## Finding the biaxial strain in the (001) plane that gives TiCoF6 (Fm-3m) the volume per atom we want

This example shows how to search for the biaxial strain in the (001) plane that brings the volume per atom of TiCoF6 (Fm-3m) to 13.98 Å³, within 0.05 Å³. Each run is a PBEsol calculation in the unnamed plane-wave code. Each calculation has to use one of the settings listed here: -4.5, -3, -1.5 and 0 %.

A first run at 0 % returns 14.34 Å³.
With the value currently too high, we can use the fact that stretching a crystal usually gives it more volume. This points us to -3 %, which gives 13.65 Å³.
If we draw a straight line through the last two results, it meets the target at roughly -1.6 %. We therefore run at -1.5 %, the closest available setting, and get 13.99 Å³.
That is close enough to the target of 13.98 Å³, and we can stop.